Screening of crystals of space group I4/mmm for a target effective hole mass

Which of 10 crystals of space group I4/mmm has an effective hole mass of 0.206 mₑ, to within 0.050 mₑ, is determined by calculating one candidate after another with PBEsol in VASP 6.6.1.

The minimum direct gap of each candidate, known from earlier calculations, is listed in the following table.

<table>
<tr><th>candidate</th><th>minimum direct gap (eV)</th></tr>
<tr><td>NaAgO</td><td>1.43</td></tr>
<tr><td>Ba4As2O</td><td>0.54</td></tr>
<tr><td>Ca2ZnCl2O2</td><td>3.08</td></tr>
<tr><td>MgPb2TeSe2</td><td>0.93</td></tr>
<tr><td>Ba3La2S6</td><td>2.17</td></tr>
<tr><td>CaLi2Ta2O7</td><td>2.55</td></tr>
<tr><td>Ba3Sc2S6</td><td>0.96</td></tr>
<tr><td>Li2Ta2PbO7</td><td>2.76</td></tr>
<tr><td>Y3InN4</td><td>0.81</td></tr>
<tr><td>Ba3Y2S6</td><td>1.54</td></tr>
</table>

Among crystals of space group I4/mmm, earlier results indicate that the effective hole mass is mostly larger where the minimum direct gap is larger. This trend was used in selecting candidates.

A first calculation is performed for Ba3Sc2S6 and yields an effective hole mass of 0.596 mₑ. As the value exceeds the target, a candidate with a smaller minimum direct gap is chosen, namely Ba4As2O (0.54 eV), which yields 0.249 mₑ. This crystal is thus the one sought, and no further candidates were calculated. In total, two runs were made.